Calculations with PET-MAD-S 1.6 in UPET are used to find out at which biaxial strain in the (001) plane the density of TaNb3N4 (Pmm2) equals 10.178 g/cm³, within 0.010 g/cm³. Only the following settings are available for runs: -1.5, -1, -0.5 and 0 %.

At 0 %, the starting point, the result is 10.030 g/cm³. Because stretching a crystal usually lowers its density, a result that is too low points toward -1 %. Running at -1 %, we obtain 10.177 g/cm³. We have reached the target of 10.178 g/cm³ within the tolerance, which ends the search.